The aim is to find the strain along [001] under uniaxial stress that brings the density of KLaSn2O6 (P4/mmm) to 6.227 g/cm³, within a tolerance of 0.005 g/cm³. The calculations are carried out with CHGNet 0.3.0+D3(BJ) in the chgnet package. No settings other than -2, -1, 0, +1 and +2 % could be computed in this series.

The initial run at -1 % returned 6.254 g/cm³. Since the value so far is too high and stretching a crystal usually lowers its density, the search continued with +1 %. This run gave 6.202 g/cm³. The last two results, joined by a straight line, indicate roughly 0.0 %. At 0 %, the closest setting, the result was 6.229 g/cm³. The target is thus met within the tolerance, and the search concludes.